The question was at which biaxial strain in the (001) plane the volume per atom of Ta2OsMo (Heusler) reached 16.60 Å³, within 0.02 Å³. We answered it with SevenNet-l3i5 calculations in SevenNet. We could run the calculations at -1.5, 0, +1.5 and +3 % and at no other settings.

The search began at +3 %, which gave 16.72 Å³.
We had a value that was too high. The physics was clear: stretching a crystal usually gives it more volume. So +1.5 % came next. Its result was 16.59 Å³.
The result was close enough to the target of 16.60 Å³. The search ended after two runs.